Which of 15 crystals that contain palladium has a maximum atomic spin moment of 0.840 μB, within 0.100 μB? We calculate the maximum atomic spin moment one candidate at a time with LDA in FLEUR MaX-R8.1. All structures come from a prior relaxation with PBE.

The table below lists the density of states near the Fermi level of each candidate from earlier calculations.

| candidate | structure | DOS within 0.2 eV of the Fermi level (states/eV per atom) |
|---|---|---|
| NiPd | R-3m | 1.761 |
| CoPdGe | P3m1 | 0.944 |
| Co2NiPdPt2 | C2/m | 1.162 |
| Co2Pd | P-3m1 | 0.924 |
| Ni3Pd | R-3m | 1.792 |
| Ni2Pd | P-3m1 | 1.831 |
| Fe2Pd | P-3m1 | 1.265 |
| Fe2Pd3Pt3 | P4mm | 1.205 |
| Co2PdRuGe2 | P-6m2 | 0.997 |
| FePd | R-3m | 0.934 |
| MnFe2Pd3 | P2/m | 0.699 |
| Ni3Pd | Cmmm | 1.659 |
| Mn2CoPd | P4/mmm | 0.660 |
| Co2Pd | CdI2 type | 0.930 |
| Fe2CoPd | P-6m2 | 1.258 |

The choice of candidates follows earlier results for crystals that contain palladium, in which those with a higher density of states near the Fermi level mostly show a smaller maximum atomic spin moment.

Our first calculation, for Co2Pd (P-3m1), yields 1.775 μB.

This is too high, so we move to a crystal with a higher density of states near the Fermi level: Fe2CoPd, with 1.258 states/eV per atom. It gives 2.632 μB.

The result for Fe2CoPd moves away from the target, against the rule of thumb, so the density of states near the Fermi level does not decide everything. Since the value is too high, we try Ni3Pd (R-3m), which has a higher density of states near the Fermi level (1.792 states/eV per atom). It gives 0.709 μB.

Fitting a straight line to the last two results gives about 1.756 states/eV per atom for the density of states near the Fermi level. The closest candidate left is NiPd (1.761 states/eV per atom), which yields 0.790 μB.

This is the crystal we look for, and no further candidates are needed.